# Biaxial strain in the (0001) plane as a means to set the in-plane stress of Sc4Al3N7 (R-3m)

Using MACE 0.3.16 with MACE-MPA-0+D3(BJ), we search for the biaxial strain in the (0001) plane that brings the in-plane stress of Sc4Al3N7 (R-3m) to 9.741 GPa within 1.000 GPa. Calculations are available only at -2, -1, +1 and +2 %.

The first run, at +1 %, gives 5.288 GPa. The result so far is too low. Given that more stretching needs more tensile stress, +2 % is run next and yields 10.204 GPa. This is within tolerance of the target, and no further runs are needed. By interpolation, the value 9.741 GPa itself corresponds to about +1.91 %.